### The biaxial strain in the (001) plane at which Na3SbSe4 (I-43m) reaches a chosen in-plane stress

For Na3SbSe4 (I-43m), the in-plane stress is to be brought to −0.95 GPa, within 0.09 GPa, by choosing the biaxial strain in the (001) plane. Calculations with PBEsol in CP2K 2026.2 at different settings settle the question. Calculations are available only at -2.4, -1.2, +1.2 and +2.4 %, so the answer has to be chosen from among these settings.

We begin at −1.2 % and obtain −0.45 GPa.

The result up to now is too high. It is known that more stretching needs more tensile stress, so the setting should be changed in that sense, and we therefore try −2.4 %, obtaining −0.91 GPa. At −2.4 % we obtain −0.91 GPa, close enough to −0.95 GPa, so the search is complete after two runs.